## Which biaxial strain in the (001) plane gives the wanted minimum direct gap for MgS (rock salt)

At which biaxial strain in the (001) plane does the minimum direct gap of MgS (rock salt) equal 3.47 eV, within 0.02 eV? Calculations with PBEsol in CP2K settle it. Only -1.5, -0.75, 0, +0.75 and +1.5 % can be used. Other settings are not available for runs.

The search starts at 0 %. The result is 3.41 eV. That is too low. The direction is not yet known. A second run goes at -0.75 %. It gives 3.46 eV. The target is met. The search ends here, after two runs.